**Selection among crystals of space group C2/m of a crystal with a prescribed Young's modulus**

A Young's modulus of 65.1 GPa, within 4.0 GPa, is to be found among 11 crystals of space group C2/m. Calculations with MACE-MPA-0+D3(BJ) in MACE are carried out for one candidate at a time. The formation energy of each candidate is known from earlier calculations and is listed in the table below.

| candidate | formation energy (eV/atom) |
|---|---|
| Ba2TaBiO6 | -2.7746 |
| Ca2TaBiO6 | -2.7695 |
| HfSn4S10 | -0.7673 |
| Sr2TaBiO6 | -2.7804 |
| LiBiI4 | -1.0482 |
| LiNbSO | -1.8118 |
| Ga2SeS4 | -0.5057 |
| MgZnH4O4 | -1.6350 |
| Sc4AlInN6 | -1.5710 |
| ScIn2Cu3O6 | -1.6612 |
| Bi4PClO4 | -1.1010 |

For crystals of space group C2/m, a higher formation energy has mostly been found to go with a lower Young's modulus in earlier results, and the choice of the next candidate is guided accordingly.

The first candidate is Ba2TaBiO6, for which a Young's modulus of 113.2 GPa is obtained.

Since the value exceeds the target, a candidate with a higher formation energy is chosen, namely LiNbSO (-1.8118 eV/atom). The calculation yields 146.6 GPa.

Against the expectation from the rule of thumb, the value for LiNbSO lies further from the target. It follows that the formation energy is not all that matters, and further candidates are examined. To lower the result, a crystal with a higher formation energy is required, and Bi4PClO4, with -1.1010 eV/atom, is selected. It gives 62.3 GPa.

This crystal meets the target of 65.1 GPa within the tolerance and is thus the one that was sought. The search required three runs.